### Finding the share of S replaced by Se that gives MgCdS2 (P3m1) the refractive index we want

At what share of S replaced by Se does the refractive index of MgCdS2 (P3m1) reach 2.29, to within 0.01? In this example we answer that question with PBEsol calculations in the unnamed code. You cannot pick any setting you like, though. A run can be carried out at 0, 25, 50 and 75 % only.

At 75 %, the first run comes out at 2.39.

Our first run sat at one end of the range of settings, and the value it gave was too high. The only way forward is towards the other end, so we try 50 % next and obtain 2.35.

We are getting closer, but not yet there. Going further, to 0 %, gives 2.25.

A linear estimate from the last two runs points to about 20 %. The nearest setting we can use is 25 %, and it gives 2.29.

That is close enough to the target of 2.29, and we can stop.

To sum up, the following table gathers the runs described so far, listed in the order in which they were done.

```
share replaced (%)  long-wavelength refractive index
75                                              2.39
50                                              2.35
0                                               2.25
25                                              2.29
```